**Adjustment of biaxial strain in the (001) plane to set the minimum direct gap of WTeS (Pm)**

Question: at which biaxial strain in the (001) plane does the minimum direct gap of WTeS (Pm) reach 0.489 eV, within 0.020 eV? The answer is obtained from LDA calculations in PySCF. Lattice parameters and atomic positions come from an earlier relaxation with rev-vdW-DF2. Calculations are available only at -1, 0, +1 and +2 %.

Starting at 0 %, the value obtained is 0.751 eV.

The value exceeds the target. One run does not show which way to go, so the next is at +2 %, giving 0.502 eV.

The deviation from the target 0.489 eV is within the tolerance, so the search stops here.